Using the unnamed code with r2SCAN, we search for the biaxial strain in the (001) plane that brings the band gap of Li4TiCO6 (C2) to 4.861 eV within 0.010 eV. Calculations are available only at -3, -2, -1 and 0 %.

A first calculation at 0 % yields 4.667 eV.

An end setting was tried first, and its result fell below the target. Settings on one side are left, so -2 % is run next, yielding 4.822 eV.

Moving further in the same direction, to -3 %, yields 4.857 eV.

This meets the target of 4.861 eV within tolerance, ending the search after three runs.